### On the pressure at which ZnFeCoSi (F-43m) attains a set volume per atom

Target: a volume per atom of 11.67 Å³ for ZnFeCoSi (F-43m), within 0.03 Å³, reached by adjusting the pressure. Each run is a PBE calculation in SIESTA. No settings other than 0, 3, 6 and 9 GPa are available for runs.

First, 0 GPa is tried, giving 12.16 Å³. So far the result is too high. It is known that pressure lowers the volume per atom. The next setting was therefore 6 GPa, which gave 11.68 Å³. With this, the target of 11.67 Å³ is matched within the tolerance. The search ends here.